Take Ta (bcc). Which pressure gives it a product of resistivity and mean free path of 4.07 ×10⁻¹⁶ Ω m², to within 0.02 ×10⁻¹⁶ Ω m²? We'll find out by running PBEsol in Elk. The geometries here were relaxed with PBE first. These calculations used them as they were. The choices are 0, 5, 10 and 20 GPa. Those are the only settings we can run.

First run: 0 GPa. Result: 4.25 ×10⁻¹⁶ Ω m².
The first run used the extreme setting. Its value came out too high. That leaves one direction. We try 5 GPa and get 4.14 ×10⁻¹⁶ Ω m².
Put a straight line through those two points. The target sits at roughly 8.2 GPa. We run 10 GPa, the nearest setting, and get 4.06 ×10⁻¹⁶ Ω m².
So the answer is 10 GPa, with 4.06 ×10⁻¹⁶ Ω m². We needed three runs to get there.